# The share of Zn replaced by Cd at which Mg4Zn3O7 (C2/m) reaches a chosen lattice parameter c

The question is which share of Zn replaced by Cd gives Mg4Zn3O7 (C2/m) a lattice parameter c of 6.946 Å, to within 0.020 Å, and it is answered by PBE calculations in the unnamed plane-wave code. Calculations are available only at 0, 33.3, 66.7 and 100 %, so the answer has to be chosen from among these settings.

We begin at 100 % and obtain 7.101 Å.

We started at one end of the available settings, and the value there is too high. Only the settings on the opposite side can help, so the next run uses 66.7 % and yields 6.949 Å. With this result inside the tolerance, the search is finished.